For HfSiC2 (R3m), the pressure is varied until the lattice parameter a comes within 0.003 Å of 3.247 Å, with each setting calculated in UPET at the PET-OMat-S+D3(BJ) level. No setting other than 0, 3, 6 and 9 GPa can be used in a run.

The first run is made at 9 GPa and gives 3.226 Å.

So far the result is too low. It is known that pressure usually shortens the lattice parameters. The search is therefore moved to 3 GPa, and 3.265 Å is obtained.

The last two runs are joined by a straight line, which meets the target at roughly 5.8 GPa. A run at 6 GPa, the nearest available setting, yields 3.245 Å.

With this result inside the tolerance, the search is complete after three runs.